At which biaxial strain in the (0001) plane does the density of Hg4Te3Se (R3m) come to 8.32 g/cm³, within 0.02 g/cm³? Calculations with PBEsol in Quantum ESPRESSO answer this. Runs are available only at the following settings: -4.5, -3, -1.5 and 0 %.

At 0 %, the starting point, the result is 7.88 g/cm³. Going to -3 % is the natural next step, because the value is too low and stretching a crystal usually lowers its density. The run at -3 % gives 8.16 g/cm³. A straight line through the last two runs reaches the target at about -4.7 %. The nearest available setting is -4.5 %, which gives 8.31 g/cm³. That is within the tolerance of the target, so the search ends after three runs in total.